Target: an ionisation energy of 5.39 eV for GaSe (P-6m2), within 0.03 eV. The number of layers is varied. Runs use MS2 in GPAW. The crystal structures come from an earlier relaxation with PBE+D3(BJ). Runs are available only at 1, 2, 3 and 4 layers.

The search starts at 3 layers. The result is 5.51 eV. Too high. A second run at 4 layers shows which way to go. It gives 5.40 eV. That is close enough to 5.39 eV. Search done after two runs.